**Reaching a target birefringence in CaSe (rock salt) through the strain along [111] under uniaxial stress**

Runs with PBEsol in VASP 6.6.1 were used to locate the strain along [111] under uniaxial stress at which the birefringence of CaSe (rock salt) equals 0.005 to within 0.001. Runs are restricted to the following settings: -1.2, 0, +1.2 and +2.4 %.

At 0 %, the first calculation gives 0.000. The result lies below the target, so a second point is needed to find the direction. At +1.2 % the value is 0.005. That is within the tolerance, so the search stops here.